# Adjusting the band gap of ZnS (P6_3mc) by varying the biaxial strain in the (10-10) plane

The question is at which biaxial strain in the (10-10) plane the band gap of ZnS (P6_3mc) reaches 2.049 eV, within 0.007 eV. Calculations with PBEsol in VASP provide the answer. Calculations are available only at -1, -0.5, 0, +0.5 and +1 %, so the search is confined to these settings.

A first run at 0 % produces 2.104 eV. The value is too high, but the direction of the required change is not yet known. A calculation at -0.5 % gives 2.116 eV.

A step in the opposite direction, to +1 %, yields 1.990 eV. From the last two runs, a linear estimate puts the target at roughly +0.30 %. The closest setting that can be used is +0.5 %, where the value is 2.047 eV. That result falls within the tolerance, which brought the search to an end.